Here I determine the share of Si replaced by Sb at which Fe11Si5 (Pm-3m) reaches a lattice parameter a of 5.5296 Å, within 0.0050 Å, by calculation with PBEsol in the unnamed code. For the calculations, I am limited to 0, 5, 10 and 20 %.

The first run, at 10 %, gives 5.5509 Å.

The value is above the target. To learn which direction lowers it, I run a second point at 20 % and get 5.5976 Å.

A straight line through the last two runs reaches the target at about 5.4 %. The nearest available setting is 5 %, which gives 5.5265 Å.

That is close enough to the target of 5.5296 Å, and I stop.

Here is the full list of runs, kept in the order I ran them.

```
share replaced (%),a (Å)
10,5.5509
20,5.5976
5,5.5265
```